Which of these 15 antimony-doped crystals has a maximum gap near the Fermi level of 1.532 eV, give or take 0.060 eV? We go through them one by one, computing the maximum gap near the Fermi level with LDA in VASP.

Each candidate's distance to the site's neighbours is already known from earlier calculations, and the table below lists them:

| candidate | crystal structure | defect | mean distance to neighbours (Å) |
|---|---|---|---|
| Si2GeN4 | R3m | Sb-doped, cell of 28 atoms | 2.006 |
| Si5GeN8 | I-4 | Sb-doped, cell of 28 atoms | 2.092 |
| Si2GeSn3N8 | Pm | Sb-doped, cell of 28 atoms | 2.012 |
| Mg2PtO4 | Imma | Sb-doped, cell of 28 atoms | 2.101 |
| Si3Ge3N8 | C2 | Sb-doped, cell of 28 atoms | 2.053 |
| BeCdSeS | R3m | Sb-doped, cell of 28 atoms | 2.322 |
| Mg5CdTe6 | C2 | Sb-doped, cell of 36 atoms | 3.021 |
| SiGeSn2O8 | C2/m | Sb-doped, cell of 36 atoms | 2.021 |
| ZrSnO4 | Cmmm | Sb-doped, cell of 24 atoms | 2.083 |
| GeSn3O8 | Immm | Sb-doped, cell of 24 atoms | 2.036 |
| Li3Bi | P6_3/mmc | Sb-doped, cell of 24 atoms | 2.868 |
| SiO2 | P3_221 | Sb-doped, cell of 27 atoms | 1.963 |
| HfNiSn | half-Heusler | Sb-doped, cell of 24 atoms | 2.574 |
| SiGe | zinc blende | Sb-doped, cell of 32 atoms | 2.622 |
| MgZnO2 | P3m1 | Sb-doped, cell of 36 atoms | 2.190 |

For antimony-doped crystals, earlier results show that the distance to the site's neighbours and the maximum gap near the Fermi level mostly move in opposite directions, with a larger distance to the site's neighbours going along with a smaller maximum gap near the Fermi level, and that guides the search.

Beginning with Sb-doped HfNiSn, we get a maximum gap near the Fermi level of 0.445 eV. We're below the target, so we pick Sb-doped Mg2PtO4, whose distance to the site's neighbours of 2.101 Å is smaller. That gives 0.381 eV. The result for Sb-doped Mg2PtO4 moved away from the target, against the rule of thumb, so the distance to the site's neighbours isn't the whole story. Still, the search goes on. Since that is too low, Sb-doped SiO2, with a smaller distance to the site's neighbours of 1.963 Å, is next. Result: 3.407 eV. The linear estimate from the last two results is a distance to the site's neighbours of about 2.049 Å. Of those left, Sb-doped Si3Ge3N8 is nearest, with 2.053 Å, and it comes out at 1.742 eV. A straight line through the last two results puts the target at a distance to the site's neighbours of about 2.064 Å. Among the candidates left, Sb-doped ZrSnO4 comes nearest with 2.083 Å, and it gives 1.611 eV. The result is too high, so a crystal with a larger distance to the site's neighbours comes next: Sb-doped Si5GeN8, with a distance to the site's neighbours of 2.092 Å. It gives 1.530 eV. With that result, close to 1.532 eV, this crystal is the one the search was looking for.